A crystal with the chosen band gap among crystals of space group Amm2 that contain nitrogen

The question is which of 12 crystals of space group Amm2 that contain nitrogen has a band gap of 0.639 eV, within 0.090 eV. The band gap is calculated for one candidate at a time with LDA in CP2K 2026.2. The volume per atom of each candidate is known from earlier calculations and is listed below.

```
candidate    volume per atom (Å³)
Al2B4P3N3                  13.277
AlB5P3N3                   12.323
AlB5N6                      9.571
GaB5P2N4                   11.823
InBN2                      11.265
Al3InN4                    11.375
Al4P3N                     17.108
Ga2PN                      17.154
InB5P3N3                   12.918
AlGaIn2AsN3                15.518
GaInB2N4                    9.068
GaB5P3N3                   12.563
```

The choice is guided by earlier results for crystals of space group Amm2 that contain nitrogen. In these, crystals with a larger volume per atom mostly have a smaller band gap. GaB5P2N4 is calculated first and gives 0.191 eV. That is too low, so the next candidate should have a smaller volume per atom: InBN2, with 11.265 Å³. It gives 0.652 eV. At 0.652 eV, InBN2 satisfies the target of 0.639 eV. In total, two runs were made.